The aim is to find, among 13 crystals that contain germanium, one whose Debye temperature comes to 577.21 K, within 10.00 K. I ran PET-MAD-S 1.6 in UPET for one candidate at a time.

For reference, this table shows the volume per atom of each candidate from earlier calculations.

| candidate | volume per atom (Å³) |
|---|---|
| AlMo6Ge (Pm-3) | 15.13 |
| W3GeO8 (Pmmm) | 10.69 |
| GePb3C2 (P2_1) | 22.72 |
| Ti2VGe6 (C222) | 15.27 |
| Ge2PbS3 (P-3m1) | 22.22 |
| TaWSi2Ge2 (Amm2) | 14.68 |
| BaScGeF (P4/nmm) | 25.62 |
| SiGe3Sn2 (P3m1) | 26.38 |
| BeAg2GeS4 (I-42m) | 19.76 |
| Zn4SiGeSn2N8 (P1) | 12.08 |
| Si2Ge3Sn (Cc) | 23.55 |
| NbWSi2Ge2 (C2/m) | 14.76 |
| GeO2 (P4_2/mnm) | 9.32 |

The choice of candidates follows earlier results for crystals that contain germanium: there, those whose volume per atom is larger mostly have a Debye temperature that is lower.

I calculated GePb3C2 first. The result was 229.33 K.

That is too low, so I moved to a crystal with a smaller volume per atom: GeO2, at 9.32 Å³. It gave 761.98 K.

Following a straight line through the last two results leads to a volume per atom of about 13.97 Å³. I ran TaWSi2Ge2, the nearest remaining candidate at 14.68 Å³, and obtained 482.66 K.

The last two results place the target at a volume per atom of about 12.87 Å³ on a straight line. Nearest among the remaining crystals is Zn4SiGeSn2N8 (12.08 Å³), which gave 546.33 K.

A linear estimate from the last two results points to a volume per atom of about 10.82 Å³. Among those left, W3GeO8 with 10.69 Å³ comes closest, and its result was 574.61 K.

The value is close enough to 577.21 K, so this crystal is the one I wanted, found after five runs.